## Search over biaxial strain in the (0001) plane for the minimum direct gap of MgCl2 (R-3m)

Looking for the biaxial strain in the (0001) plane that gives MgCl2 (R-3m) a minimum direct gap of 5.23 eV (within 0.03 eV). Using PBE+D3(BJ) in SIESTA. The available settings are -1.2, 0, +1.2 and +2.4 %. Nothing in between can be run.

First run at 0 %: 5.58 eV. Over the target. A second setting is needed, +1.2 %. Result is 5.40 eV. From a straight line through the last two results: about +2.3 %. Nearest setting, +2.4 %, gives 5.22 eV. This meets the target of 5.23 eV. Done after three runs.

The runs above, listed in order:

| strain (%) | minimum direct gap (eV) |
|---|---|
| 0 | 5.58 |
| 1.2 | 5.40 |
| 2.4 | 5.22 |